Tuning the band gap of LiZnN (half-Heusler) by varying the pressure

The aim of this part was to find the pressure at which the band gap of LiZnN (half-Heusler) reached 2.2 eV, within 0.1 eV. To answer this, calculations were run with G0W0@PBEsol in VASP. The crystal structures used here had been relaxed beforehand with PBEsol. Calculations could be done only for the settings 0, 5, 10 and 15 GPa, and no values between or beyond these were available.

The first setting tried was 0 GPa, and the result was 1.5 eV. Since the first run had been at the end of the available settings and its value was too low, the remaining candidates all lay on one side. Running 10 GPa next gave 2.0 eV. The last two runs, joined by a straight line, pointed to about 14.0 GPa. Since the nearest available setting was 15 GPa, the run was made there. It gave 2.2 eV. The result was within the tolerance, and the search ended here after three runs.